Finding the biaxial strain in the (0001) plane that gives WMo3C4 (P6_3/mmc) a chosen strain normal to the plane

Target: a strain normal to the plane of 1.35 % ± 0.10 % for WMo3C4 (P6_3/mmc). Setting varied: biaxial strain in the (0001) plane. Method: r2SCAN, run in VASP 6.6.1. The accessible settings are limited to -2.4, -1.2, +1.2 and +2.4 %.

The search starts at +2.4 %, which gives -1.26 %. -1.2 % is chosen next, because the value is too low and a crystal that is stretched in a plane usually gets thinner across it. It gives 0.65 %. Drawing a straight line through the last two results puts the target near -2.5 %. The run at -2.4 %, the nearest setting, gives 1.32 %. This matches the target of 1.35 % within the tolerance, so the search ends after three runs.